A numerical search through crystals of space group C2/m that contain silver for a wanted maximum zone-centre phonon frequency without LO shift

Using LAMMPS with EAM, I determine which of 15 crystals of space group C2/m that contain silver has a maximum zone-centre phonon frequency without LO shift of 289.4 cm⁻¹, to within 6.0 cm⁻¹, by calculating one candidate after another.

Known values of the bulk modulus, from earlier calculations, for each candidate:

```
candidate  bulk modulus (GPa)
Cu2AgPt                127.84
CuAgPd2                157.52
Cu6Ag                  141.29
Mg2Ag5                  80.92
Ni5Ag2                 120.93
AgAu4                  153.64
AgAu3Pd2               166.75
AgAu6                  159.16
Ni2AgAu                136.55
Ag2Pt3                 230.21
Al5Ag                   90.82
Al2CuAg2               122.61
AgAu3Pd4               168.35
Al6Ag                   88.36
Ag3Mo5                 185.89
```

Earlier results for crystals of space group C2/m that contain silver show that those with a higher bulk modulus mostly have a lower maximum zone-centre phonon frequency without LO shift. I use this to guide the choice of the next candidate.

I start with Ni2AgAu. Its maximum zone-centre phonon frequency without LO shift comes out as 221.4 cm⁻¹. The value is below the target. I move to Mg2Ag5, whose bulk modulus is lower (80.92 GPa), and obtain 304.1 cm⁻¹. A straight line through the last two results puts the target at a bulk modulus of about 90.81 GPa. Among the remaining candidates, Al5Ag comes nearest (90.82 GPa). It gives 292.6 cm⁻¹. The result is close enough to 289.4 cm⁻¹, so this crystal is my answer.